**Screening films that contain sulfur by work function**

Which of 14 films that contain sulfur has a work function of 4.1 eV, within 0.1 eV? We calculate the work function with PBE in Quantum ESPRESSO, one candidate at a time. Previous calculations supply the mean nearest-neighbour distance for all candidates, which the table shows.

```
candidate         crystal structure                    film  mean nearest-neighbour distance (Å)
V2SO3(100)                        –   9 Å, S at the surface                                 1.92
Zr2CS(11-20)               P6_3/mmc                   8.6 Å                                 2.34
Pb2SeS(11-20)                  R-3m                   6.5 Å                                 2.94
Ti3Sn3S2O10(010)                  –  10 Å, S at the surface                                 2.05
Rh2S3(0001)                    R-3c                   5.3 Å                                 2.24
MnS(001)                  rock salt                  20.4 Å                                 2.52
Al2CS(11-20)                   R-3m                   8.0 Å                                 2.11
ZrTiCS(11-20)                   R3m                   6.7 Å                                 2.21
NaCrSeS(11-20)                  R3m                   3.7 Å                                 2.47
ZrS(110)                     P4/nmm                   7.7 Å                                 2.53
CuAgS2(010)                  P2_1/c                   4.8 Å                                 2.25
ReTeS(001)                    F-43m                  10.2 Å                                 2.47
GaW4S8(001)                   F-43m                   4.9 Å                                 2.35
YS(001)                   rock salt                   8.3 Å                                 2.68
```

The choice follows a trend seen in earlier results for films that contain sulfur. Those with a larger mean nearest-neighbour distance mostly have a smaller work function. For YS(001), our first candidate, the work function is 2.4 eV. Since the value lies below the target, we move to a smaller mean nearest-neighbour distance and take CuAgS2(010), at 2.25 Å. It yields 5.8 eV. The value is too high. Next comes MnS(001), whose mean nearest-neighbour distance of 2.52 Å is larger, and it gives 4.1 eV. This crystal meets the requirement, and we end the search.